Matching a target ionisation energy within films that contain aluminium

Question: which of 11 films that contain aluminium reaches an ionisation energy of 5.872 eV, within 0.050 eV? I answer it one calculation at a time, with PBE+D3(BJ) in VASP. Structural relaxation was done separately, with PBE.

From previous calculations, the candidates have the following band gaps:

| candidate | crystal structure | film | band gap (eV) |
|---|---|---|---|
| AlIn2SbAs2(11-20) | P3m1 | 8.7 Å | 0.97 |
| LaAlO3(100) | I4/mcm | 8.1 Å | 3.67 |
| InAlN2(100) | Pna2_1 | 14.4 Å | 0.92 |
| Al2InAsP2(010) | – | 12 Å, As at the surface | 1.03 |
| AlAs(10-10) | wurtzite | 7.0 Å | 1.61 |
| AlGa2P3(010) | Imm2 | 11.7 Å | 1.18 |
| AlGa2Sb2As(010) | Imm2 | 4.3 Å | 1.06 |
| AlGa2SbAs2(11-20) | P3m1 | 6.3 Å | 0.26 |
| Al5As2P3(11-20) | R3m | 4.0 Å | 2.12 |
| Al2GaAs3(100) | Imm2 | 6.1 Å | 0.35 |
| Al2O3(11-20) | R-3c | 7.2 Å | 3.18 |

For films that contain aluminium, I know from earlier results that the ionisation energy is mostly higher when the band gap is larger. I pick candidates accordingly.

Starting with AlGa2SbAs2(11-20): 4.982 eV. Below target. The next choice is Al5As2P3(11-20), with a larger band gap of 2.12 eV, giving 5.861 eV. This crystal fits, which ends the search.